Target: a density of states near the Fermi level of 0.60 states/eV per atom for Rh3Pb2S2 (R-3m), within 0.01 states/eV per atom. The setting varied is biaxial strain in the (0001) plane, and the density of states near the Fermi level is calculated with rVV10+SOC using the unnamed plane-wave code. Relaxation of the crystal structures had been carried out with r2SCAN beforehand. Runs are available only at -1.6, -0.8, 0, +0.8 and +1.6 %.

Run 1 was made at 0 % and gave 0.56 states/eV per atom.

The result falls short of the target, and a single run cannot tell which way to move. At -0.8 %, the second run gives 0.53 states/eV per atom.

On a linear estimate the target lies at about +1.07 %. Running at the nearest available setting, +0.8 %, yields 0.58 states/eV per atom.

The next setting comes from a straight line through the last two runs, which hits the target at roughly +1.44 %. Nearest available is +1.6 %, with 0.60 states/eV per atom.

Since this is within tolerance, the search ends after four runs.